**Selecting from crystals of space group R3m a crystal with a chosen band gap**

Among 10 crystals of space group R3m, we look for one whose band gap is 0.4 eV, to within 0.1 eV. Each candidate is calculated in turn with LDA, using GPAW. Earlier calculations give the formation energy of every candidate. These values are collected in the following table.

| candidate | formation energy (eV/atom) |
|---|---|
| GaInSb2 | -0.10 |
| Ge3C | 0.57 |
| CdHgTeS | -0.31 |
| ZnGaPS | -0.63 |
| AlBN2 | -1.23 |
| Co3Au3Sn2 | 0.14 |
| AlPN2 | -0.51 |
| TaCo3CuW | -0.06 |
| MgZnTe2 | -0.59 |
| Ga2O3 | -2.08 |

The choice is guided by what earlier results show for crystals of space group R3m: a higher formation energy usually comes with a smaller band gap.

The first candidate is Ge3C, whose band gap comes out as 0.0 eV. Since the value is too low, the next candidate is TaCo3CuW, with a lower formation energy of -0.06 eV/atom. Its result is 0.0 eV. This is too low, so the next candidate should have a lower formation energy: CdHgTeS, with a formation energy of -0.31 eV/atom. It gives 0.0 eV. Too low. Following the rule of thumb, we choose MgZnTe2, whose formation energy of -0.59 eV/atom is lower, and find 1.3 eV. The two latest results, taken on a straight line, point to a formation energy of roughly -0.40 eV/atom. We choose AlPN2, whose formation energy of -0.51 eV/atom is the nearest remaining, and obtain 0.3 eV. With this, the crystal that matches the target of 0.4 eV has been found.